This search targets a volume per atom of 14.790 Å³, within 0.060 Å³, for SnC (P6_3mc). The variable is the pressure, and PBEsol calculations in VASP 6.6.1 supply each value. Only the settings 0, 3, 6 and 12 GPa enter the calculations, so the answer must come from among them.

The search starts at 3 GPa, where the result is 15.594 Å³. The current result is too high, and pressure lowers the volume per atom. The next run therefore uses 6 GPa and yields 15.295 Å³.

Drawing a straight line through the two latest results puts the target near 11.1 GPa. At 12 GPa, the closest setting on offer, the result is 14.777 Å³. This meets the target of 14.790 Å³ within the tolerance, so no further runs are needed.